We look for the share of Sb replaced by P at which AlSb (zinc blende) has a lattice parameter a of 5.664 Å, within 0.040 Å. The runs use PBE in CP2K. We can only run the calculations at 0, 25, 50, 75 and 100 %.

At 25 %, the first run gives 6.055 Å. The result is above the target. A single run cannot tell the direction, so the next one is at 75 %. It gives 5.691 Å. That matches 5.664 Å within the tolerance, and the search is done.